## Looking through crystals that contain sulfur for a target value of net spin moment per atom

Target: a net spin moment per atom of 0.103 μB, within 0.005 μB, for one of 9 crystals that contain sulfur. Calculations are done one at a time with LAK in VASP. Before these calculations, all structures had been relaxed using PBE+D3(BJ). Known density of states near the Fermi level values for the candidates, from earlier calculations:

```
candidate	DOS within 0.2 eV of the Fermi level (states/eV per atom)
TaReSe2S2 (P-6m2)	0.491
VMo2Se3S3 (P3m1)	0.120
TiVS4 (P-3m1)	0.198
TaFeS4 (P-6m2)	0.535
TaVS4 (P-6m2)	0.372
VMoS4 (P-6m2)	0.118
TiReSe2S2 (P-6m2)	0.440
VPtS4 (P2/m)	0.396
Re2TeSeS2 (P3m1)	0.462
```

Guide for the choice: in earlier results for crystals that contain sulfur, density of states near the Fermi level and net spin moment per atom mostly rise together.

For TaReSe2S2, taken first, the net spin moment per atom is 0.116 μB. The result is above target. Next comes Re2TeSeS2, whose density of states near the Fermi level is lower at 0.462 states/eV per atom, and it gives 0.240 μB. Contrary to the guide, Re2TeSeS2 gives a result further from the target. The search goes on with the density of states near the Fermi level as a rough pointer only. To bring the value down, VMo2Se3S3 is chosen (density of states near the Fermi level 0.120 states/eV per atom, lower). Result: 0.102 μB. That matches. Search done after three runs.